The search runs over 11 titanium vacancies. The target defect formation energy is 15.3 eV, within 0.5 eV. One candidate at a time gets an LDA calculation in the unnamed code.

We start from what earlier calculations give us. That is the outward shift of the neighbours of every candidate, listed below.

```
candidate  crystal structure                                                                 defect  mean outward shift of neighbours (Å)
Ti2InN              P6_3/mmc                                           Ti vacancy, cell of 31 atoms                                  0.08
TiSnS4                   I-4                                           Ti vacancy, cell of 29 atoms                                 -0.63
BaTiO3                  Amm2  Ti vacancy, +2.4% biaxial strain in the (001) plane, cell of 29 atoms                                  0.20
TiGe2                   Fddd                                           Ti vacancy, cell of 35 atoms                                 -0.04
Ti2NbWO8                  Pm                             Ti vacancy (site 1 of 2), cell of 23 atoms                                  0.15
TiNi5                  F-43m                                           Ti vacancy, cell of 23 atoms                                  0.01
Ba2ZrTiO6               P4mm                                           Ti vacancy, cell of 39 atoms                                  0.14
TiTaAl2                 C2/m             Ti vacancy (next to 8 Al, 2 Ta and 2 Ti), cell of 35 atoms                                 -0.02
Zr2HfTiO8                I-4                                           Ti vacancy, cell of 47 atoms                                  0.28
Ti2NbVO8                Cmm2                             Ti vacancy (site 1 of 2), cell of 23 atoms                                  0.15
Ti4VCrC4                C2/m                             Ti vacancy (site 1 of 2), cell of 29 atoms                                 -0.03
```

Here is a rule of thumb for titanium vacancies. When the outward shift of the neighbours is larger, the defect formation energy is mostly higher, too. Earlier results support this, and we use it to choose.

We calculate the Ti vacancy in TiTaAl2 first and get 2.3 eV. That is too low. So we want a crystal whose outward shift of the neighbours is larger. We take the Ti vacancy in Zr2HfTiO8, with an outward shift of the neighbours of 0.28 Å. It gives 16.2 eV. A linear estimate from the last two points says the outward shift of the neighbours should be about 0.26 Å. The closest remaining candidate is the Ti vacancy in BaTiO3, with 0.20 Å. Its result is 15.0 eV. This meets 15.3 eV within the tolerance. So the search has found its crystal.